The question addressed is which biaxial strain in its plane gives NiPtO4 (single layer) a mean nearest-neighbour distance of 1.967 Å to within 0.002 Å. The answer comes from a series of PBE calculations in Quantum ESPRESSO. No runs can be made between the listed settings, which are 0, +1, +2 and +4 %.

The initial run is made at 0 % and returns 1.928 Å. It is known that stretching a crystal usually moves its atoms apart. With the value so far too low, the workflow continues on the side this indicates and calculates +1 %, which yields 1.937 Å.

Drawing a straight line through the two most recent results puts the target near +4.3 %, so the next run uses the closest available setting, +4 %, and obtains 1.966 Å. The result is within the tolerance, so the workflow accepts it and stops the search.